This part searches for a value of the biaxial strain in the (0001) plane that brings the volume per atom of Si5Ge2Sn (P3m1) to 23.121 Å³. Results within 0.060 Å³ count as a match. The method is rev-vdW-DF2, and the program is CP2K 2026.2. We were limited to runs at -1.6, -0.8, 0, +0.8 and +1.6 %.

The first calculation is at -0.8 %. The result is 22.518 Å³. So far the result is too low. Since stretching a crystal usually gives it more volume, the next setting should be 0 %. The run with 0 % gives 22.811 Å³. The last two runs define a straight line. This line reaches the target at roughly +0.85 %. The run at the nearest setting, +0.8 %, gives 23.084 Å³. This is within the tolerance. The search is complete.